**TiSiC2 (R3m): share of C replaced by P required for a given lattice parameter a**

Calculations with MACE-MPA-0 in MACE were used to find at which share of C replaced by P the lattice parameter a of TiSiC2 (R3m) came to 3.1697 Å, within 0.0030 Å. The runs were restricted to the following settings: 0, 3.85, 7.14 and 12.5 %.

Starting at 7.14 %, the calculation returned 3.2031 Å.
The value lay above the target. Since a single run gave no direction, a second was made at 3.85 %, giving 3.1860 Å.
A linear estimate from the last two runs gave about 0.7 %, and the calculation was therefore made at 0 %, the nearest setting, yielding 3.1687 Å.
This lay within the tolerance, and no further settings were tried.